Calculations with PBEsol in the unnamed plane-wave code determine at which share of Sn replaced by Ge the mean nearest-neighbour distance of Si3Sn (P3m1) comes to 2.384 Å within 0.002 Å. The available settings are limited to 0, 33.3, 66.7 and 100 %.

At 33.3 %, the first calculation yields 2.398 Å. The value exceeds the target. To find the direction, we run a second calculation at 100 %, which gives 2.366 Å. The last two runs define a straight line that meets the target at about 62 %. We therefore calculate at 66.7 %, the nearest option, which gives 2.384 Å. This lies within the tolerance of the target, and the search ends here.